The question here concerns C (diamond): for what pressure is its elastic constant C12 equal to 169.2 GPa, within 2.0 GPa? I address it with PBEsol, as implemented in VASP. Calculations are available only at the following settings: 0, 3, 6, 9 and 12 GPa.

At 0 GPa, the starting point, the result is 141.6 GPa. I began at one end of the range of settings, and the result there was too low. All remaining candidates lie on the opposite side, so the second run uses 6 GPa. It gives 159.2 GPa. The straight line through the previous two results meets the target near 9.4 GPa. I chose 9 GPa as the closest setting and obtained 167.8 GPa. With this result inside the tolerance, no further runs are needed. The search took three runs.